Target density of states near the Fermi level of TaAgRu2 (Heusler): search over pressure

Which pressure gives TaAgRu2 (Heusler) a density of states near the Fermi level of 1.250 states/eV per atom, within 0.006 states/eV per atom? This is determined with PBE in SIESTA. Calculations can be run at 0, 5, 10, 15 and 20 GPa only.

A first run at 5 GPa yields 1.343 states/eV per atom. The result lies above the target, and a single run gives no direction. The run at 10 GPa gives 1.309 states/eV per atom. A linear estimate through the last two results gives about 18.7 GPa. Nearest available is 20 GPa: 1.252 states/eV per atom. This is within the tolerance. The search is complete after three runs.